At which strain along [010] under uniaxial stress does the density of Al5NiCu2Rh2 (C2/m) reach 6.400 g/cm³, within 0.005 g/cm³? We answer this with PBEsol calculations in VASP. We pick the answer from -1.6, -0.8, 0, +0.8 and +1.6 %, because those are the only settings we can run.

The first run, at 0 %, gives 6.374 g/cm³. With the value too low, we turn to -1.6 %, because stretching a crystal usually lowers its density. This run gives 6.421 g/cm³. The linear estimate from the last two runs points to about -0.89 %, so we run the nearest setting, -0.8 %, and get 6.399 g/cm³. That is close enough to the target of 6.400 g/cm³, and the search ends.